## Finding the thickness of a film with (10-10) faces that gives SiC (NiAs type) the desired mean nearest-neighbour distance

Calculations with PBEsol in Quantum ESPRESSO were used to determine at which thickness of a film with (10-10) faces the mean nearest-neighbour distance of SiC (NiAs type) comes to 1.9878 Å, within 0.0010 Å. Runs are available at 4.9, 7.4, 9.9 and 12.4 Å and at no other settings, which means the setting in question can only be one of these.

The first run, at 4.9 Å, gives 1.9659 Å. With the first run placed at an extreme setting and its result too low, the remaining choices all lay on one side of it. The search therefore continued with 7.4 Å, and the result there was 1.9808 Å. The last step went in the right direction but not far enough, so the next run goes further, to 9.9 Å, and gives 1.9885 Å. This satisfies the tolerance, and the search is complete.